Search over share of Ge replaced by Si for a wanted density of BaAlGe (P-6m2)

The density of BaAlGe (P-6m2) is to reach 4.040 g/cm³ within 0.040 g/cm³. The share of Ge replaced by Si needed is found by calculations with r2SCAN in GPAW. Of all settings, only 0, 33.3, 66.7 and 100 % can be used for runs.

At 100 %: 3.803 g/cm³. 33.3 % is tried next, as the first run, made at the outermost setting, came out too low and left settings on one side only. Result: 4.325 g/cm³. A straight line through the last two runs reaches the target at about 70 %. The nearest available setting, 66.7 %, gives 4.066 g/cm³. That matches 4.040 g/cm³ within tolerance, and the search stops here, after three runs.